The question is which of 8 films that contain sulfur has an ionisation energy of 5.420 eV, within 0.070 eV. I calculated the ionisation energy for one candidate at a time, with HSE06 in VASP 6.6.1. The geometries come from an earlier relaxation with PBEsol. That is not the method behind the values here. The band gap of every candidate is already known from earlier calculations. I have listed them below.

```
candidate         crystal structure                     film  band gap (eV)
CuAgS(100)                     Cmcm                    7.8 Å            2.5
Mg4TeSeS2(11-20)               P3m1                    8.4 Å            3.4
CdPbS2(100)                  Pmn2_1                    5.8 Å            1.4
PbS(110)                  rock salt                   18.8 Å            0.5
Al2S3(10-10)                   R-3c                    5.2 Å            4.0
PdSeS(010)                   P2_1/c                   11.5 Å            0.3
MgS2(11-20)                    R-3m                    5.9 Å            2.1
Ba2SrS3(100)                      –  11 Å, Ba at the surface            2.7
```

For films that contain sulfur, earlier results link the two properties. Those with a larger band gap mostly have a higher ionisation energy. I picked candidates on that basis.

1. The first candidate is PdSeS(010). Its ionisation energy comes out as 5.074 eV.
2. The result is below the target. I moved to a crystal with a larger band gap, PbS(110) with 0.5 eV. It comes out at 4.475 eV.
3. The rule of thumb doesn't hold for PbS(110). Its result moved away from the target, so band gap is not the whole story. As the value is too low, CdPbS2(100) is calculated next, its band gap being larger at 1.4 eV. The result is 5.375 eV.

So this is the crystal that meets 5.420 eV.